### HfNbN2 (P-6m2): steering its density with the strain along [11-20] under uniaxial stress

Which strain along [11-20] under uniaxial stress brings the density of HfNbN2 (P-6m2) to 11.390 g/cm³, give or take 0.009 g/cm³? Runs with PBEsol in VASP settle it. The available runs cover -1, 0, +1 and +2 % and nothing in between.

At 0 %, the first calculation yields 11.453 g/cm³.

It is known that stretching a crystal usually lowers its density. With the current value too high, the search moves to +1 % and obtains 11.395 g/cm³.

This result falls inside the tolerance, and the search stops here.